To find the strain along [001] under uniaxial stress at which SiGeO4 (Cmmm) has a minimum direct gap of 2.898 eV (within 0.020 eV), I did a series of PBE runs with Quantum ESPRESSO. We can run at -1.5, 0, +1.5 and +3 %, but not at anything in between or beyond those.

At +3 %, the starting point, the result was 2.427 eV. The first run used a setting at one end of the range, and its result was too low. That leaves only the settings on one side, so I tried 0 % next, which gave 2.740 eV. A straight line through the last two runs reaches the target at about -1.5 %. The nearest available setting is -1.5 %, which gave 2.902 eV. So -1.5 % does the job, giving 2.902 eV against the target of 2.898 eV, and it took three runs.